# Finding the biaxial strain in the (001) plane that gives ThPd2Si2 (I4/mmm) the wanted mean nearest-neighbour distance

At which biaxial strain in the (001) plane does the mean nearest-neighbour distance of ThPd2Si2 (I4/mmm) reach 2.6057 Å, within 0.0006 Å? We answer this with calculations using SevenNet-l3i5 in SevenNet 0.13.0. The available settings are 0, +0.8, +1.6 and +2.4 %, and runs can only be done at these values.

The calculation at 0 % comes first and gives 2.5929 Å. The current result is too low. We can use what we know, namely that stretching a crystal usually moves its atoms apart, to pick +1.6 % as the next setting. It gives 2.6023 Å.

If we draw a straight line through the last two results, it hits the target at about +2.18 %. We run the nearest available setting, +2.4 %, and get 2.6057 Å. This falls within the tolerance, so the search is finished.